Value of biaxial strain in the (0001) plane giving a required mean nearest-neighbour distance for Hf4Al3 (P6/mmm)

Runs with r2SCAN in VASP 6.6.1 determine at which biaxial strain in the (0001) plane the mean nearest-neighbour distance of Hf4Al3 (P6/mmm) comes to 2.7942 Å, within 0.0020 Å. The available settings are limited to 0, +1.5, +3 and +4.5 %.

The search starts at 0 %, with a result of 2.7613 Å.
The current value is too low. It is known that stretching a crystal usually moves its atoms apart. The next setting is therefore +3 %, giving 2.7934 Å.
That is close enough to the target, so the search stops here.